Among 16 crystals of space group C2/c, a density of 5.893 g/cm³, within 0.400 g/cm³, is sought. Each candidate is calculated in turn with PBEsol in VASP.

The following table gives the known mean atomic mass of each candidate.

```
candidate,mean atomic mass (u)
LaScO3,46.37
FeCo3,58.16
TaW2Mo,161.15
K2HfF6,41.19
Ta3NbN4,86.47
YScAlN3,33.81
CaSiSnO5,33.36
CoP2O6,24.10
LiVO3,21.18
Ge2SnO6,40.00
HfTi2N3,52.71
Li5HfP3,34.01
FeP4,35.95
Ce3ZrO8,53.30
CdSn2TeSe2,105.90
Sc3Ga2InN6,39.43
```

For crystals of space group C2/c, earlier results link a higher mean atomic mass to a higher density in most cases. The choice follows this rule.

Starting with K2HfF6 gives a density of 4.836 g/cm³. The value lies below the target, so HfTi2N3 is chosen for its higher mean atomic mass, 52.71 u. It yields 8.696 g/cm³. The last two results, joined by a straight line, suggest a mean atomic mass of about 44.34 u. The nearest candidate still available is LaScO3 at 46.37 u. It gives 5.869 g/cm³. This meets the target within the tolerance, so the search ends here with this crystal.